## Finding a crystal with a set substitution energy among lead-doped crystals

Which of these 11 lead-doped crystals has a substitution energy of 8.362 eV, to within 0.300 eV? We work through them one at a time with r2SCAN in GPAW. The following table collects the distance to the site's neighbours of the candidates from earlier calculations.

| candidate | crystal structure | defect | mean distance to neighbours (Å) |
|---|---|---|---|
| ScCuTeS | Pmm2 | Pb-doped, cell of 32 atoms | 2.6958 |
| GaInTe2 | I4/mcm | Pb-doped, cell of 32 atoms | 3.5512 |
| GaAlAs2 | P3m1 | Pb-doped, cell of 48 atoms | 2.7164 |
| Ba4Bi3 | I-43d | Pb-doped, cell of 28 atoms | 3.8192 |
| Hf2SiAs3 | P-4m2 | Pb-doped, cell of 24 atoms | 2.8047 |
| CsAl3 | I-4m2 | Pb-doped, cell of 24 atoms | 2.8080 |
| Ta2Al5Ag | P4/mmm | Pb-doped, cell of 32 atoms | 2.9030 |
| AlGaSbAs | R3m | Pb-doped, cell of 28 atoms | 2.8546 |
| GaCuTe2 | I-42d | Pb-doped, cell of 32 atoms | 2.9605 |
| WMoSi3Ge | P4mm | Pb-doped, cell of 24 atoms | 2.8293 |
| TaB2 | P6/mmm | Pb-doped, cell of 24 atoms | 2.5839 |

A useful guide for lead-doped crystals: in earlier results, a larger distance to the site's neighbours mostly came with a lower substitution energy. We choose candidates with this in mind.

1. Our first calculation is for Pb-doped GaCuTe2: 1.184 eV.
2. The result is below the target. We move to a smaller distance to the site's neighbours and pick Pb-doped TaB2 (2.5839 Å), which gives 8.470 eV.

This is close enough to the target of 8.362 eV, and the search ends with this crystal after two runs.